This search covers 10 bismuth-doped crystals. We seek a change in volume per atom of 3.76 % within 0.10 %. Each candidate is calculated in turn with SevenNet-l3i5 in SevenNet. For each candidate, the distance to the site's neighbours is known from earlier calculations. The values are as follows.

```
candidate    crystal structure                      defect  mean distance to neighbours (Å)
TaNb2C3                   P2/m  Bi-doped, cell of 24 atoms                           2.3734
Sn3Pb4Se5S2               Imm2  Bi-doped, cell of 28 atoms                           3.0137
ThRh2Si2                I4/mmm  Bi-doped, cell of 25 atoms                           2.7589
Cd3Hg2Te5                  R3m  Bi-doped, cell of 30 atoms                           3.0614
Ge3N4                   P6_3/m  Bi-doped, cell of 28 atoms                           2.1292
Si2GeSn                   P3m1  Bi-doped, cell of 36 atoms                           2.7035
Ti                      P6/mmm  Bi-doped, cell of 36 atoms                           2.9539
CaTiGeO5                  C2/c  Bi-doped, cell of 32 atoms                           2.1347
Ta2VO6                P4_2/mnm  Bi-doped, cell of 36 atoms                           2.2900
CdHgTeSe                   R3m  Bi-doped, cell of 28 atoms                           2.8920
```

The choice follows a trend from earlier results for bismuth-doped crystals: where the distance to the site's neighbours is larger, the change in volume per atom is mostly smaller.

1. The first candidate is Bi-doped CaTiGeO5. Its change in volume per atom comes out at 2.24 %.
2. Below the target, the search moves to a smaller distance to the site's neighbours and takes Bi-doped Ge3N4 (2.1292 Å). This gives 3.74 %.

The result is close enough to 3.76 %, so this is the crystal looked for.